The minimum optical phonon frequency of Cu3Pd (Cu3Au type) as a function of biaxial strain in the (111) plane, with a search for a target value

The question is which biaxial strain in the (111) plane brings the minimum optical phonon frequency of Cu3Pd (Cu3Au type) to 127.26 cm⁻¹ within 0.70 cm⁻¹. I calculate this with MEAM in LAMMPS 22 Jul 2025. Only the settings -1, 0, +1 and +2 % can be calculated here.

The first run, at 0 %, gives 124.80 cm⁻¹.

Too low so far. Since a single run does not fix the direction, I run at +1 % as well and get 119.91 cm⁻¹.

The last step went the wrong way, so I try -1 % on the other side. It gives 127.04 cm⁻¹.

That is close enough to the target of 127.26 cm⁻¹, and the search ends here.

I collect the runs from this section in the following table, in chronological order.

| strain (%) | min. optical phonon at Γ (cm⁻¹) |
|---|---|
| 0 | 124.80 |
| 1 | 119.91 |
| -1 | 127.04 |